This search asks which biaxial strain in the (0001) plane gives Mg3ZnO4 (R-3m) a mean nearest-neighbour distance of 2.099 Å, with a tolerance of 0.001 Å. The answer comes from a series of calculations with rigid-ion Morse in LAMMPS 22 Jul 2025. Only -3, -2, -1 and 0 % are available as settings for the runs, and any answer must be chosen from among them.

Our first calculation, at 0 %, yields 2.108 Å. Because the current value is too high, we need to push it the other way. Here a basic physical fact helps: stretching a crystal usually moves its atoms apart. Following it, we choose −2 % and obtain 2.089 Å. The last two runs define a straight line that crosses the target at around −0.9 %. At −1 %, the closest setting to that, the result is 2.099 Å. That result is close enough to the target, 2.099 Å, and the search ends after three runs.

Before moving on, let us collect the runs we have just described in one table, keeping the order in which they were done.

| strain (%) | mean nearest-neighbour distance (Å) |
|---|---|
| 0 | 2.108 |
| −2 | 2.089 |
| −1 | 2.099 |